The biaxial strain in the (0001) plane at which the band gap of ZnTe (P6_3mc) attains 1.615 eV, within 0.010 eV, was located by means of r2SCAN calculations in VASP. Runs are available at -1, 0, +1 and +2 % and at no other settings.

At +1 %, the initial run gave a value of 1.750 eV.

The value is too high, and one point alone does not indicate the direction of the trend. A second run at +2 % gave 1.620 eV. With this value inside the tolerance, the search was concluded.